This record addresses the following question: at which strain along [001] under uniaxial stress does the uniaxial stress of CdTe (zinc blende) reach −0.10 GPa, within 0.02 GPa? The answer is determined by calculations with PBE in SIESTA 5.4.2. The search is restricted to the computed settings, namely -1, -0.5, +0.5 and +1 %.

The search begins at +0.5 %, where the result is 0.11 GPa. As more stretching needs more tensile stress, and the value obtained so far was too high, the search continued with −1 %. The result was −0.19 GPa. From the last two points, a linear estimate puts the target at roughly −0.55 %. The nearest setting is −0.5 %, where the result is −0.10 GPa. With this result the target of −0.10 GPa is met within the tolerance, and the search ends.

A complete list of the runs described above follows, arranged in the order of execution.

| strain (%) | uniaxial stress (GPa) |
|---|---|
| 0.5 | 0.11 |
| −1 | −0.19 |
| −0.5 | −0.10 |